The band gap of ZrTiO4 (Pmn2_1) should come to 3.244 eV (tolerance 0.007 eV). The strain along [100] under uniaxial stress is varied, and each setting is calculated with PBE in VASP 6.6.1. We can set up runs at 0, +1, +2 and +3 % and at no other setting.

The first setting tried is +2 %, which gives 3.189 eV. With the value below target, the next run goes to 0 % to see the trend. It gives 3.263 eV. With the target bracketed by 0 % and +2 %, +1 % is tried and gives 3.229 eV. Neighbouring settings 0 % and +1 % bracket 3.244 eV, and neither result is within the tolerance. So no setting is found. +1 % comes closest with 3.229 eV. Interpolating linearly gives about +0.6 % for the target.